Which of 10 crystals that contain platinum has a shear modulus of 26 GPa, within 3 GPa? We calculate the shear modulus for one candidate at a time with PET-OMAD-S in UPET.

Each candidate's volume per atom has been calculated before, and the values are gathered here.

| candidate | volume per atom (Å³) |
|---|---|
| ZrPtGe2 (Pmn2_1) | 17.34 |
| Ta5Pt2W (P-4m2) | 16.63 |
| Ti4PdPt3SiSn3 (R3m) | 18.63 |
| PtRuW2 (Pmm2) | 14.77 |
| PdPtAs4 (P2_1/c) | 17.93 |
| Pd2Pt3 (C2/m) | 14.77 |
| PtBi2 (Pa-3) | 25.27 |
| PtIrSi2 (Pmc2_1) | 14.48 |
| LiPt7 (Fm-3m) | 14.54 |
| Y2Zn2AuPt (P4mm) | 19.14 |

Looking at earlier results for crystals that contain platinum, a larger volume per atom usually comes with a lower shear modulus. The search makes use of this.

Our first calculation, for PtRuW2, yields 136 GPa.

The last result is too high, which points to a crystal with a larger volume per atom. For PtBi2, with 25.27 Å³, we get 27 GPa.

It therefore matches the target of 26 GPa, and the search is complete.